The question is at which biaxial strain in the (10-10) plane the density of Zr2Nb4C3N3 (P3m1) reaches 7.898 g/cm³, within 0.030 g/cm³. Calculations with PBE in VASP answer it. Calculations are available only at -2.4, -1.2, 0, +1.2 and +2.4 %, so the answer must be chosen from these settings.

In the first run, at -1.2 %, the value obtained is 7.763 g/cm³. The value so far is too low. Since stretching a crystal usually lowers its density, the next run uses -2.4 %, which gives 7.896 g/cm³. The result is within the tolerance, which ends the search after two runs.